Suppose we need VS2 (single layer) with a mean nearest-neighbour distance of 2.367 Å, within 0.001 Å. Which biaxial strain in its plane achieves this? Calculations with SevenNet-l3i5 in SevenNet will tell. Calculations are available only at the following settings: 0, +0.8, +1.6 and +2.4 %.

At 0 %, the first result is 2.355 Å. So far the result is too low. We know that stretching a crystal usually moves its atoms apart. Following that, the next run uses +0.8 % and yields 2.361 Å.

Fitting a straight line to the last two results puts the target at roughly +1.60 %. Running at +1.6 %, the nearest setting, gives 2.367 Å. Here the result meets the target within the tolerance, and the search is complete after three runs.

The table below lists every run described above, in the order in which it was made.

```
strain (%),mean nearest-neighbour distance (Å)
0,2.355
0.8,2.361
1.6,2.367
```